### Finding the biaxial strain in the (001) plane that gives AgIO4 (I-42m) a target in-plane stress

This search looks for the biaxial strain in the (001) plane at which AgIO4 (I-42m) reaches an in-plane stress of 0.617 GPa, within 0.070 GPa. I ran the calculations with PBE+D3(BJ) in Quantum ESPRESSO 7.5. Only the settings -1, -0.5, +0.5 and +1 % are open to me for calculations.

I began with a run at -1 %, which gave -0.724 GPa. So far the result is too low. It is known that more stretching needs more tensile stress. On that basis I continued with -0.5 %, which gave -0.346 GPa. A straight line through the last two runs reaches the target at about +0.77 %. The nearest available setting is +1 %, which gave 0.629 GPa. The result lies within the tolerance of the target, so no further runs are needed.